**Search for a specified electron affinity among sheets that contain sulfur**

Calculations with r2SCAN+D3(BJ) in VASP are used to search 13 sheets that contain sulfur for an electron affinity of 4.27 eV, within 0.09 eV. One candidate is calculated at a time. For each candidate, the band gap is already known from previous calculations and is listed below.

```
candidate                   form  band gap (eV)
TiSn2S6             single layer          0.936
WMoS4               single layer          1.845
Ga2SeS              single layer          2.680
Hf2TiSe3S3              2 layers          0.486
ZrHfS4              single layer          1.544
WMo3S8              single layer          1.805
W2Se3S              single layer          1.742
Cu2WS4                  4 layers          1.698
ZrSn3S8             single layer          1.131
ZnPS3                   2 layers          2.705
GaIn5Se4S2              2 layers          1.540
Hf3SeS5                 2 layers          1.447
Bi2Te2S     parallel, Te over Te          1.061
```

Within sheets that contain sulfur, earlier results show a smaller electron affinity for most of those with a larger band gap. This serves as a guide in choosing among the candidates. Starting with TiSn2S6, the calculation yields an electron affinity of 5.81 eV. The result lies above the target, so WMo3S8 is taken next because of its larger band gap of 1.805 eV. It gives 4.26 eV. The search is therefore complete, with this crystal as the result after two runs.